### Selecting a crystal by maximum zone-centre phonon frequency without LO shift from crystals of three elements

The task is to find, among 14 crystals of three elements, one with a maximum zone-centre phonon frequency without LO shift of 702.56 cm⁻¹ within 20.00 cm⁻¹. Candidates are calculated one by one with PBE in GPAW 26.7.0. Known values of the mean atomic mass for all candidates:

<table>
<tr><th>candidate</th><th>mean atomic mass (u)</th></tr>
<tr><td>SrPbF4 (R-3m)</td><td>62</td></tr>
<tr><td>Al2CdSe4 (spinel)</td><td>69</td></tr>
<tr><td>ZnCd3Te4 (P-43m)</td><td>114</td></tr>
<tr><td>In2CuAu (P-3m1)</td><td>123</td></tr>
<tr><td>AlTlH4 (I4/mcm)</td><td>39</td></tr>
<tr><td>RbInTe2 (I4/mcm)</td><td>114</td></tr>
<tr><td>HgZnTe2 (P6_3mc)</td><td>130</td></tr>
<tr><td>LiGa2Ni (Heusler)</td><td>51</td></tr>
<tr><td>AlCoCu (half-Heusler)</td><td>50</td></tr>
<tr><td>InCu3O2 (P2)</td><td>56</td></tr>
<tr><td>PdPtS2 (P2/m)</td><td>91</td></tr>
<tr><td>ScCuTe2 (R-3m)</td><td>91</td></tr>
<tr><td>InBP2 (P3m1)</td><td>47</td></tr>
<tr><td>KSbS2 (R-3m)</td><td>56</td></tr>
</table>

Earlier results for crystals of three elements show that those with a higher mean atomic mass mostly have a lower maximum zone-centre phonon frequency without LO shift. This guides the choice among the candidates.

The search starts with In2CuAu, which gives 190.97 cm⁻¹. The value is too low. With a lower mean atomic mass of 91 u, PdPtS2 is next and gives 429.52 cm⁻¹. Too low, so the search moves to a lower mean atomic mass. The choice is Al2CdSe4, with 69 u, which gives 356.41 cm⁻¹. For Al2CdSe4, the result moved the wrong way. The mean atomic mass is therefore not the only guide. To raise the result, a crystal with a lower mean atomic mass is taken: InBP2 (47 u). Its result is 692.89 cm⁻¹. The result lies within the tolerance, so this crystal is the one sought. The search took four runs.